**Finding the share of Mg replaced by Zn that gives MgWN2 (P6_3/mmc) the wanted volume per atom**

We look for the share of Mg replaced by Zn that brings the volume per atom of MgWN2 (P6_3/mmc) to 9.75 Å³, with a tolerance of 0.01 Å³. The calculations use r2SCAN as implemented in VASP 6.6.1. The calculations are limited to a fixed set of settings, namely 0, 25, 50, 75 and 100 %.

Our first run is at 100 % and gives 9.89 Å³.

With the first run already at an end of the range and its value too high, there was just one direction left to go. Moving that way to 50 % gave 9.80 Å³.

A linear estimate from the last two results puts the target near 22 %. We therefore run at 25 %, the closest available setting, and obtain 9.75 Å³.

This is close enough to the target of 9.75 Å³, within the tolerance, and the search ends after three runs.